# Crystals of space group P2: search for a set minimum optical phonon frequency

Calculations with PET-OMat-S in UPET 0.3.1 were made for one candidate after another, to find among 8 crystals of space group P2 one with a minimum optical phonon frequency of 73 cm⁻¹ within 2 cm⁻¹.

The following table gives the bulk modulus of the candidates, as found in earlier calculations.

```
candidate    bulk modulus (GPa)
MgZnW2O8                  136.1
Ti2Al5Pt                  120.1
ZrTiVSi6                  141.9
MgZnTe2O8                 122.7
HfMn3Fe3Ge6               130.9
MgHgW2O8                  115.9
Na6WSiO8                   56.8
MgCdW2O8                  124.5
```

Since earlier results for crystals of space group P2 had mostly paired a higher bulk modulus with a higher minimum optical phonon frequency, this relation was used to pick the next candidate.

The search started with ZrTiVSi6, for which the result was 123 cm⁻¹.

The value lay above the target. Na6WSiO8, with a lower bulk modulus of 56.8 GPa, was calculated next and gave 72 cm⁻¹.

This crystal met the tolerance, and the search stopped after two runs.